Goal: among 11 crystals that contain tantalum, one with a density of states near the Fermi level of 0.22 states/eV per atom, within 0.03 states/eV per atom. Candidates run one by one with PBE in CP2K. Earlier calculations give the mean nearest-neighbour distance of each candidate:

| candidate | mean nearest-neighbour distance (Å) |
|---|---|
| HfTa2C3 (P-3m1) | 2.244 |
| TaO2 (rutile) | 2.013 |
| Ba2TaSnO6 (P4/mmm) | 2.231 |
| TaNbSi4 (F222) | 2.551 |
| ZrTaGe2 (P4/mmm) | 2.675 |
| Ta2Ni3Ru3 (Pmmm) | 2.641 |
| TaIrO4 (Cmmm) | 2.003 |
| TaNbCo6 (P4/mmm) | 2.568 |
| TaNbB2 (Amm2) | 2.148 |
| Ta2NbP3 (P-6) | 2.436 |
| TaNbW2 (P4/mmm) | 2.801 |

Among crystals that contain tantalum, a larger mean nearest-neighbour distance has mostly gone with a higher density of states near the Fermi level in earlier results. The choice follows this.

First candidate: Ta2NbP3, density of states near the Fermi level 0.40 states/eV per atom. The result is too high, so HfTa2C3 follows, its mean nearest-neighbour distance smaller at 2.244 Å. Result 0.26 states/eV per atom. By a straight line through the last two points, the target lies near 2.189 Å in mean nearest-neighbour distance. TaNbB2 (2.148 Å) is nearest and gives 0.23 states/eV per atom. This is the crystal sought, found after three runs.